At which strain along [111] under uniaxial stress does the density of Si3SnC4 (P-43m) come to 4.65 g/cm³, within 0.01 g/cm³? We answer this with LDA runs in VASP. The setup allows runs at -3.6, -2.4, -1.2 and 0 % and at no other settings.

We start at -1.2 % and get 4.61 g/cm³.

We know that stretching a crystal usually lowers its density. With the value too low, the next setting is -3.6 %, and it returns 4.69 g/cm³.

From the last two runs a straight line gives roughly -2.4 %. We take -2.4 % as the nearest setting. Result: 4.65 g/cm³.

Done after three runs: -2.4 % yields 4.65 g/cm³, close enough to 4.65 g/cm³.